For BaY2Zr (P-6m2) I looked for the strain along [1-100] under uniaxial stress that gives a uniaxial stress of −0.45 GPa, accepting a deviation of up to 0.05 GPa. The calculations were done with PBEsol in VASP. My runs are limited to -1, -0.5, +0.5 and +1 %.

Starting point: +0.5 %, with a result of 0.23 GPa. The value so far is too high. Since more stretching needs more tensile stress, I moved to −1 %, which gave −0.47 GPa.

This is close enough to the target of −0.45 GPa, and the search ends after two runs. If I interpolate between the runs, −0.45 GPa itself would fall at about −0.957 %.